The question is which biaxial strain in the (001) plane brings the strain normal to the plane of Ni2SiGe (P2_1/m) to 2.5 %, within 0.3 %. It is answered with PBEsol in VASP. The data set covers -2.4, -1.2, +1.2 and +2.4 % and no other settings.

We start at −1.2 %. This gives 1.3 %. The last value was too low. It is known that a crystal that is stretched in a plane usually gets thinner across it. The next run therefore uses −2.4 %, and the result is 2.7 %. The run at −2.4 % gives 2.7 % and meets the target of 2.5 %. It took two runs in all. For exactly 2.5 %, interpolation between the runs gives about −2.23 %.